We want a crystal among 12 crystals that contain magnesium whose effective electron mass is 0.22 mₑ to within 0.01 mₑ. Each candidate is calculated separately with PBE in VASP.

From earlier calculations, the candidates have the following band gaps:

| candidate | band gap (eV) |
|---|---|
| MgSnN2 (P-4m2) | 0.8 |
| Mg6TeSe2S3 (P3m1) | 1.4 |
| Mg3Zn2CdTe6 (Pm) | 1.2 |
| Mg2Cd2Te3Se (R3m) | 0.7 |
| MgNb2SnO8 (Amm2) | 2.0 |
| Mg5Se3S2 (I-4m2) | 2.7 |
| Mg2HfGeO6 (Cc) | 3.1 |
| MgSe (rock salt) | 1.8 |
| Mg2ZnCd3O6 (Cm) | 0.7 |
| MgHf2ZnO6 (Pmc2_1) | 3.5 |
| SrMg2Bi2 (P-3m1) | 0.4 |
| Mg3Cd5Te8 (Amm2) | 1.2 |

Among crystals that contain magnesium, a larger band gap has mostly gone with a larger effective electron mass in earlier results, and the search uses this. For MgHf2ZnO6, the first candidate, the calculated effective electron mass is 0.43 mₑ. Since the value exceeds the target, we pick Mg5Se3S2, with a smaller band gap of 2.7 eV. Its result is 0.22 mₑ. With this result, the crystal fits the target of 0.22 mₑ, and no further candidates are needed. The search took two runs.